A search of crystals that contain carbon for a prescribed elastic constant C44

The aim is to identify, among 15 crystals that contain carbon, a crystal with an elastic constant C44 within 5 GPa of 36 GPa. The elastic constant C44 is obtained with PET-OMat-S in UPET for a single candidate at a time. The table below gives, for each candidate, the formation energy obtained in earlier calculations.

| candidate | structure | formation energy (eV/atom) |
|---|---|---|
| TiCrSiC | R3m | −0.41 |
| Hf4Cr2CN | P-3m1 | −0.46 |
| ThAl4C4 | I4/m | −0.24 |
| Hf2TaSiC2 | P3m1 | −0.81 |
| Si3Sn2C | P3m1 | 0.36 |
| TaVC2 | R3m | 0.02 |
| HfNbC2 | P4/mmm | −0.78 |
| Ti4AlInC2 | P-6m2 | −0.72 |
| TaVC2 | I4_1/amd | −0.52 |
| ZrNb3C2N2 | P3m1 | −0.91 |
| Nb2AlC | P6_3/mmc | −0.53 |
| TiTaWC3 | I4mm | −0.49 |
| ZrTi2CN2 | I4mm | −1.48 |
| ZnSiCS | R3m | −0.16 |
| TiNb3C2N2 | P-6m2 | −0.91 |

Among crystals that contain carbon, a higher formation energy has generally gone together with a lower elastic constant C44 in earlier results, and the search makes use of this.

1. TiNb3C2N2 is calculated first and gives 68 GPa.
2. A higher formation energy is called for, as the last value was too high. For Nb2AlC, with a formation energy of −0.53 eV/atom, the calculation gives 120 GPa.
3. The result for Nb2AlC moved away from the target, contrary to the rule of thumb. The formation energy is therefore not the only factor, and the search continues. A higher formation energy is called for, as the last value was too high. For Si3Sn2C, with a formation energy of 0.36 eV/atom, the calculation gives 36 GPa.

The search thus ends with this crystal, whose value matches the target of 36 GPa within the tolerance.